The task is to find, among 13 crystals of space group P4/mmm that contain oxygen, one whose shear modulus is 96 GPa, within 2 GPa. I calculate candidates one by one with PBEsol in the unnamed plane-wave code. We already have the formation energy for every candidate from earlier calculations. They are:

```json
[
  {"candidate": "Ba2GaSbO6", "formation energy (eV/atom)": -2.2404},
  {"candidate": "Ba2ZrPbO6", "formation energy (eV/atom)": -2.5685},
  {"candidate": "Ba2ZrSnO6", "formation energy (eV/atom)": -2.8540},
  {"candidate": "Sr2VMnO6", "formation energy (eV/atom)": -2.6343},
  {"candidate": "BaNaTi2O6", "formation energy (eV/atom)": -2.7490},
  {"candidate": "Zr2Hf2O", "formation energy (eV/atom)": -1.1275},
  {"candidate": "Ba2NbInO6", "formation energy (eV/atom)": -2.6429},
  {"candidate": "SrCaSn2O6", "formation energy (eV/atom)": -2.2149},
  {"candidate": "CaZrAl2O6", "formation energy (eV/atom)": -3.0136},
  {"candidate": "Ba6SiGeO2", "formation energy (eV/atom)": -1.3061},
  {"candidate": "TiFePb2O6", "formation energy (eV/atom)": -1.7772},
  {"candidate": "KNaTa2O6", "formation energy (eV/atom)": -2.7101},
  {"candidate": "Ba2MnCrO6", "formation energy (eV/atom)": -2.3330}
]
```

I let earlier results for crystals of space group P4/mmm that contain oxygen guide the choice. In those, the shear modulus is mostly lower where the formation energy is higher.

My first calculation is for BaNaTi2O6 and gives 99 GPa. Too high, so I move to a higher formation energy. KNaTa2O6 has -2.7101 eV/atom and comes out at 120 GPa. With KNaTa2O6, the result gets worse instead of better, so the formation energy does not settle everything. Since the result lies above the target, I pick SrCaSn2O6, whose formation energy is higher at -2.2149 eV/atom. It gives 89 GPa. Going by a straight line through the last two results, the target lies near a formation energy of -2.3267 eV/atom. The closest remaining candidate is Ba2MnCrO6, at -2.3330 eV/atom, which gives 106 GPa. The linear estimate from the last two results points to a formation energy of about -2.2635 eV/atom. Ba2GaSbO6 is nearest among those left, with -2.2404 eV/atom, and comes out at 96 GPa. That is within the tolerance, so this is the crystal the search was for.